## Searching crystals of space group R3m that contain arsenic for a given mean nearest-neighbour distance

Task: among 10 crystals of space group R3m that contain arsenic, identify one whose mean nearest-neighbour distance is 2.48 Å to within 0.03 Å. The mean nearest-neighbour distance is obtained with PET-OMAD-S calculations in UPET 0.3.1, one crystal at a time. Known values of mean atomic mass for the candidates:

| candidate | mean atomic mass (u) |
|---|---|
| AlGaBiAs | 95.15 |
| B5SbAsP3 | 34.37 |
| CsLaAsCl | 95.55 |
| GaSb3As3P | 86.34 |
| Sc4ZnAs4S | 57.70 |
| B2AsN | 27.64 |
| GaIn4Sb4As | 109.10 |
| In5Sb4As | 113.61 |
| Tl3AsSe3 | 132.14 |
| Ga2In2AsN3 | 60.75 |

Among crystals of space group R3m that contain arsenic, a higher mean atomic mass has mostly gone with a larger mean nearest-neighbour distance in earlier results, and we use this to choose. The first candidate is In5Sb4As. Its mean nearest-neighbour distance comes out at 2.76 Å. Since the value exceeds the target, we choose a lower mean atomic mass: GaSb3As3P (86.34 u), which gives 2.58 Å. Linearly, the target corresponds to a mean atomic mass of about 71.19 u. Among the remaining crystals, Ga2In2AsN3, with 60.75 u, is nearest. It gives 2.06 Å. Result: no crystal found. On the evidence so far and the rule behind the search, the mean atomic mass of the crystal sought is expected to lie between 60.75 u and 86.34 u. The remaining candidates all fall outside this range. For reference, the closest value was 2.58 Å, obtained for GaSb3As3P.